Finding the strain along [001] under uniaxial stress that gives ZrHfO4 (P-4m2) the wanted band gap

The question for ZrHfO4 (P-4m2) is at which strain along [001] under uniaxial stress its band gap reaches 4.27 eV, within 0.01 eV. I am answering it with PBEsol calculations in VASP. I can only run calculations at the following settings: 0, +1.2, +2.4 and +3.6 %.

At 0 % I get 4.22 eV.

First run: extreme setting, value too low. Remaining settings lie on one side. Run at +1.2 % gives 4.26 eV. This is within the tolerance, so I stopped the search after two runs.